Calculations with PBE in CP2K 2026.2 are used to find out at which biaxial strain in the (10-10) plane the mean nearest-neighbour distance of MoP (WC type) equals 2.4470 Å, within 0.0020 Å. Only the following settings are available for runs: -2, -1, 0, +1 and +2 %.

A first calculation at 0 % yields 2.4611 Å.

At this stage the value is too high. Physics helps with the next step: stretching a crystal usually moves its atoms apart. We therefore choose -1 %, which gives 2.4469 Å.

That is within the tolerance, and the search is complete.

An interpolation between the runs places the exact value of 2.4470 Å at about -0.99 %.